We want the density of CsNaPb2Br6 (P4/mmm) to be 4.7 g/cm³, within 0.1 g/cm³, and vary the pressure to get there. The calculations use PBEsol in GPAW. Only the following settings can be run: 0, 1, 2 and 3 GPa.

Run 1 is at 0 GPa. It gives 4.3 g/cm³. The value so far is too low. Since pressure raises the density, the next setting should lie on the side that corrects this, so the next run uses 1 GPa. It gives 4.5 g/cm³. Drawing a straight line through the last two points puts the target near 2.0 GPa. We run at 2 GPa, the closest setting, and get 4.7 g/cm³. Since this lies within the tolerance, the setting is accepted and the search ends.